# Identifying, among point defects in crystals that contain gallium, a crystal of given defect formation energy

Among 13 point defects in crystals that contain gallium, one with a defect formation energy of 3.9 eV to within 0.1 eV is sought. Candidates are calculated one after another, using PBEsol in GPAW.

Values of maximum shift of a host atom for the candidates, as obtained in earlier calculations, are collected below.

| candidate | crystal structure | defect | max. shift of a host atom (Å) |
|---|---|---|---|
| LaLu2Ga4In5 | Pmm2 | In vacancy (site 2 of 5), cell of 23 atoms | 0.53 |
| Ga2Au | antifluorite | Ga-on-Au antisite, cell of 24 atoms | 0.03 |
| Ga2SbAs | P3m1 | Ga-on-As antisite, cell of 36 atoms | 0.09 |
| Al2Ga2PdGe | R3m | Ge-on-Pd antisite, cell of 24 atoms | 0.17 |
| YGa3 | Cu3Au type | Ga vacancy, cell of 31 atoms | 0.05 |
| Ti2Ga2PtRh | P-6m2 | Ga-on-Ti antisite, cell of 36 atoms | 0.12 |
| BaLi3GaTe4 | P-43m | Te-on-Li antisite, cell of 36 atoms | 0.45 |
| Zr2GaBiTe2 | P-4m2 | Ga vacancy, cell of 23 atoms | 0.15 |
| LiGaTe2 | R3m | Te vacancy (next to 1 Ga and 3 Li), cell of 27 atoms | 0.60 |
| Al3Ga2 | Immm | H interstitial, cell of 36 atoms | 0.17 |
| LiGa2Ir | I4/mmm | Ir-on-Li antisite, +1.5% biaxial strain in the (001) plane, cell of 32 atoms | 0.05 |
| Ga2BiSe4 | P4/nnc | Ga vacancy (site 1 of 2), cell of 27 atoms | 1.04 |
| AlGa4InAs6 | P3m1 | As interstitial, cell of 37 atoms | 1.46 |

For point defects in crystals that contain gallium, earlier results indicate that the defect formation energy is mostly higher where the maximum shift of a host atom is larger. This trend is used to select the next candidate.

The first calculation, for the Te-on-Li antisite in BaLi3GaTe4, gives 2.4 eV. Since the value falls short of the target, the search moves to a larger maximum shift of a host atom and takes the Ga vacancy in Ga2BiSe4 (1.04 Å). Its result is 3.9 eV. The result agrees with the target of 3.9 eV within the tolerance, and this crystal is therefore the one that was sought.